# Choosing the biaxial strain in the (10-10) plane at which Hf3TiAl2C2 (P3m1) attains a required in-plane stress

For Hf3TiAl2C2 (P3m1), which biaxial strain in the (10-10) plane gives an in-plane stress of 2.59 GPa, within 0.50 GPa? We answer this with calculations in GPAW, using PBEsol. Only the settings -1.5, -0.75, +0.75 and +1.5 % are available for calculation.

A first calculation at +1.5 % yields 4.53 GPa. The current value is too high. It is known that more stretching needs more tensile stress, so the appropriate next step is −0.75 %, for which the value is −2.49 GPa. Drawing a straight line through the last two results, we expect the target at about +0.88 %. The nearest setting we can use is +0.75 %. It gives 2.33 GPa. That meets the target: at +0.75 % the result is 2.33 GPa, found after three runs.